Adjusting pressure to reach a target minimum direct gap in SrCl2 (fluorite)

At which pressure does the minimum direct gap of SrCl2 (fluorite) reach 5.50 eV, within 0.01 eV? Calculations with optB88-vdW in CP2K 2026.2 answer the question. Calculations are available only at 0, 0.5, 1 and 1.5 GPa.

At 1 GPa, the first calculation gives 5.54 eV. Too high so far. A second run at 1.5 GPa is needed to see which way to go, and it gives 5.59 eV. The last two runs, joined by a straight line, point to about 0.60 GPa. The nearest setting on offer is 0.5 GPa. It gives 5.48 eV. The search ends without a match. Between 0.5 GPa and 1 GPa, two adjacent settings, the result crosses the target of 5.50 eV, although neither comes within the tolerance. Of the two, 0.5 GPa comes closest with 5.48 eV. Interpolating linearly gives a setting of about 0.67 GPa.